Among 12 crystals that contain zinc, one is sought whose shear modulus equals 38 GPa to within 2 GPa. Calculations with SevenNet-0 in SevenNet 0.13.0 are made for a single candidate at a time. The candidates and their mean nearest-neighbour distance, as obtained in earlier calculations, are tabulated below.

| candidate | structure | mean nearest-neighbour distance (Å) |
|---|---|---|
| Zn2SiO4 | Pbam | 1.8722 |
| ZnCu | CsCl type | 2.5639 |
| ZnIn2O4 | spinel | 2.1007 |
| Mg2Zn5CdO8 | R3m | 2.0091 |
| Mg4Zn3NiO8 | P3m1 | 1.9913 |
| ZnIn4GeN6 | Cm | 2.0162 |
| Li3ZnSn | R3m | 2.7451 |
| ZnCdO2 | P-4m2 | 2.0716 |
| Zn2SiSnAs4 | Ama2 | 2.4448 |
| ScZn4InO7 | P6_3/mmc | 2.0136 |
| MgZn2CdS4 | Cm | 2.4030 |
| ZrZn3 | Cu3Au type | 2.8770 |

Earlier results for crystals that contain zinc show that those with a larger mean nearest-neighbour distance mostly have a lower shear modulus, and this guides the choice of candidates. First to be calculated is ZnCu, with a shear modulus of 14 GPa. This is too low, so a crystal with a smaller mean nearest-neighbour distance comes next: ZnCdO2, whose mean nearest-neighbour distance is 2.0716 Å. It gives 28 GPa. With the value below the target, a candidate with a smaller mean nearest-neighbour distance is needed, and Zn2SiO4 (1.8722 Å) gives 53 GPa. A straight line through the two most recent results gives an estimated mean nearest-neighbour distance of 1.9918 Å for the target. Mg4Zn3NiO8, whose mean nearest-neighbour distance of 1.9913 Å is the nearest available, gives 38 GPa. The result is within tolerance of the target, which identifies this as the crystal sought.